### Searching among crystals of space group P-6m2 for a given effective electron mass

Which of 8 crystals of space group P-6m2 has an effective electron mass of 0.52 mₑ, within 0.02 mₑ? We calculate the effective electron mass for one candidate at a time, using r2SCAN+D4 in the unnamed plane-wave code.

Before we begin, it helps to see what is known. Earlier calculations give the following band gaps for the candidates.

<table>
<tr><th>candidate</th><th>band gap (eV)</th></tr>
<tr><td>GaInSeS</td><td>1.157</td></tr>
<tr><td>Al2TeSe</td><td>1.276</td></tr>
<tr><td>Al2SeS</td><td>1.606</td></tr>
<tr><td>GaBAsN</td><td>0.299</td></tr>
<tr><td>In2SeS</td><td>0.994</td></tr>
<tr><td>Ga2TeSe</td><td>0.667</td></tr>
<tr><td>B2PN</td><td>0.562</td></tr>
<tr><td>GaInCu2O4</td><td>0.804</td></tr>
</table>

Among crystals of space group P-6m2, a larger band gap has mostly gone with a larger effective electron mass in earlier results. This helps us decide which candidate to try.

The first candidate is GaInSeS, which gives 0.18 mₑ. Too low. To bring the value up, we move to a larger band gap. The next candidate is Al2SeS with 1.606 eV, and it gives 0.52 mₑ. This is within the tolerance of the target, so this crystal is the one we were looking for.